This study seeks the biaxial strain in the (001) plane that brings the basal-plane lattice thermal conductivity at 300 K of BP (zinc blende) to 571.0 W/(m K), within 10.0 W/(m K), by means of PBEsol calculations with GPAW. The available runs are restricted to settings of -2.4, -1.2, +1.2 and +2.4 %.

The search starts at +2.4 % and returns 397.0 W/(m K).

A result that is too low at the outermost setting leaves only one direction open. The subsequent run therefore used +1.2 %, for which the value was 453.9 W/(m K).

From a linear estimate through the last two points, the target is expected near -1.3 %. We therefore run at -1.2 %, the closest available setting, and obtain 570.4 W/(m K).

This value lies within the tolerance, and the search therefore ends after three runs.